### Candidate selection for a required band gap among crystals that contain bromine

Which of 9 crystals that contain bromine has a band gap of 2.84 eV, within 0.08 eV? Candidates are calculated one by one, using TPSS in Quantum ESPRESSO. Before these calculations, all structures had been relaxed using PBE+D3(BJ). For guidance, the mean atomic mass of each candidate, already known, is tabulated below.

| candidate | structure | mean atomic mass (u) |
|---|---|---|
| CaBr2 | CdI2 type | 67 |
| BeIBr | Ima2 | 72 |
| Zr2Br7Cl | P1 | 78 |
| Zr2Br5Cl3 | P1 | 69 |
| BeBrCl | Ima2 | 41 |
| ZrBr4 | P2/c | 82 |
| Zr2Br3Cl5 | P1 | 60 |
| CaBr2 | Pnnm | 67 |
| CaBr2 | rutile | 67 |

In crystals that contain bromine, earlier calculations show the band gap tending to be smaller when the mean atomic mass is higher. Candidates are chosen with this in mind.

We began with BeIBr, which gives 4.78 eV. The value exceeds the target. We therefore moved to ZrBr4, whose mean atomic mass is higher at 82 u, and obtained 2.87 eV. This crystal meets the requirement, and no further candidates need checking.